Which of the 14 crystals that contain tin has a density of 6.2 g/cm³, within 0.2 g/cm³? We calculate the density of one candidate after another with MACE-MPA-0 in MACE.

Each candidate's mean atomic mass is known already. These values are listed below.

```
candidate    structure  mean atomic mass (u)
MgSn3       Cu3Au type                    95
NdAgSn          P6_3mc                   124
Si5Ge2SnC4          R3                    38
Sn5Se2S3          Imm2                    85
LiAgSn2          P-3m1                    88
Si2GeSnSe8          P3                    73
Cu3AuSn4         P-3m1                   108
LiMgSn        P6_3/mmc                    50
Cu2AuPdSn2      P4/nmm                   111
Ag5Sn              R32                   110
Si3Ge4Sn         I-42m                    62
Si4SnC5           P3m1                    29
Sn4SeSO6           R3m                    57
InAgSn2          P-6m2                   115
```

To decide which candidate to try, we rely on earlier results for crystals that contain tin, in which those with a higher mean atomic mass mostly also have a higher density.

We start with Ag5Sn and obtain a density of 9.6 g/cm³. The result is too high, so we pick Si3Ge4Sn, which has a lower mean atomic mass of 62 u. Its calculation gives 4.4 g/cm³. The result is too low, so we pick LiAgSn2, which has a higher mean atomic mass of 88 u. Its calculation gives 6.2 g/cm³. We have therefore found the crystal in question and can stop here.